The Young's modulus is calculated with GFN1-xTB in tblite 0.8.0 for one candidate at a time, until one of 13 crystals that contain phosphorus gives 67.6 GPa within 5.0 GPa. From previous calculations, the volume per atom is available for each candidate. These values are given below.

```
candidate	volume per atom (Å³)
Al4GaAsP4 (I-4)	21.603
ScAl4Ga2InP8 (Pm)	22.027
Al2AsP (Pmmn)	16.798
Al3Ga3AsP5 (Pmm2)	22.028
Al2InP3 (I-4m2)	23.086
In3TlAs3P (Amm2)	28.305
Al2AsP (Cc)	21.444
Al5GaAs5P (Pmm2)	21.911
B4SbAs2P (R3m)	13.601
Ga5In3P8 (P3m1)	23.621
Al4Ga3As3P4 (R3m)	22.045
GaIn4AsP4 (R3m)	25.806
AlB3P4 (P-43m)	14.335
```

Among crystals that contain phosphorus, a larger volume per atom has mostly been found together with a lower Young's modulus in earlier calculations, and the search is guided accordingly. For Ga5In3P8, the first candidate, the Young's modulus comes out as 87.4 GPa. This is too high, so a crystal with a larger volume per atom is taken next: GaIn4AsP4, with 25.806 Å³. It gives 64.7 GPa. This matches 67.6 GPa within the tolerance, so the search is concluded with this crystal.